Goal: find the pressure that gives Bi2SeO2 (I4/mmm) a volume per atom of 18.4 Å³, to within 0.1 Å³. Each run is a PBE calculation in CP2K. The available settings are 0, 1.5, 3 and 4.5 GPa. No other settings can be run.

We start at 0 GPa. The result is 19.5 Å³. The value so far is too high. Since pressure lowers the volume per atom, the next setting is 1.5 GPa. It gives 19.1 Å³.

The linear estimate is about 4.1 GPa. We use 4.5 GPa, the nearest setting, and obtain 18.5 Å³. That matches 18.4 Å³ within the tolerance, and the search is done.